A search over pressure for a target lattice parameter a in Si6GeSn (P-42m)

At which pressure does Si6GeSn (P-42m) reach a lattice parameter a of 5.4776 Å, within 0.0060 Å? We determine this by PBEsol calculations with VASP. In this protocol, the allowed settings are fixed to 0, 1.5, 3 and 6 GPa. Intermediate settings cannot be run.

At 0 GPa, the first calculation gives 5.5953 Å. Known from physics: pressure usually shortens the lattice parameters. With the current value too high, the search moves to 3 GPa and obtains 5.5307 Å. The last two runs, joined by a straight line, point to roughly 5.5 GPa. At 6 GPa, the nearest setting available, the result is 5.4766 Å. With this, the target of 5.4776 Å is met within the tolerance, and the search stops.